This section describes a search for the share of Se replaced by Te at which the calculated lattice parameter b of TiSnSe2S2 (single layer) equals 6.51 Å within 0.02 Å. All runs used PBE as implemented in the unnamed code. Runs are available at 0, 25, 50, 75 and 100 % and at no other settings.

A calculation at 100 % gives a value of 6.85 Å. Since the first run was made at an extreme setting and the value obtained was too high, the remaining settings all lie on one side. Of these, 75 % is the next, and it gives 6.78 Å. The previous step fell short of the target while moving the right way. The next setting, 50 %, gives 6.61 Å. The last two values, joined by a straight line, point to about 35 %. Since 25 % is the closest available setting, it was used next and gives 6.59 Å. As the value moved towards the target without reaching it, we went on to 0 %, where the result is 6.51 Å. With the target of 6.51 Å now matched within the tolerance, the search ends after five runs.